**Screening crystals that contain indium for a target formation energy**

The question is which of 12 crystals that contain indium reaches a formation energy of -0.3024 eV/atom, within 0.0700 eV/atom. Each candidate is calculated in turn, with RPBE+D3 in GPAW 26.7.0.

The candidates and their mean nearest-neighbour distance, as known from earlier calculations, are as follows.

```
candidate     structure  mean nearest-neighbour distance (Å)
Li2LaIn         Heusler                                3.104
Al2GaInO6            R3                                1.931
InSe        zinc blende                                2.851
InSe                R3m                                2.678
GaInSb2            P3m1                                2.728
Al2GaInSe6           P1                                2.409
InTe                R3m                                2.833
AlInO3              R32                                1.992
AlGaIn2O6            R3                                1.999
GaInO3              R32                                2.063
BaNaIn3P4         P-43m                                2.693
AlInSe3              Cc                                2.425
```

Among crystals that contain indium, a larger mean nearest-neighbour distance mostly goes with a higher formation energy, according to earlier results. We use this to choose the next candidate. The first candidate, InTe, gives -0.3861 eV/atom. The result is too low. Next is a crystal with a larger mean nearest-neighbour distance: InSe (zinc blende), with 2.851 Å. It gives -0.3062 eV/atom. It matches -0.3024 eV/atom within the tolerance. The search ends with this crystal.